**Pressure needed for a target minimum direct gap of AlN (wurtzite)**

This search varies the pressure for AlN (wurtzite). The target minimum direct gap is 5.521 eV, within 0.010 eV. Each run is a calculation with mBJ in VASP. The structures used here come from a relaxation with PBEsol. That step came first. The choice of setting is limited to 0, 1.5, 3, 4.5 and 6 GPa.

Start at 0 GPa. The run gives 5.332 eV.

The first run used a setting at one end of the range. Its value was too low. Only settings on one side remain. The next run uses 1.5 GPa. It gives 5.395 eV.

A linear estimate from the last two runs gives about 4.5 GPa. The run is made at 4.5 GPa, the nearest setting. Result: 5.515 eV.

The target 5.521 eV is met within the tolerance. The search ends here.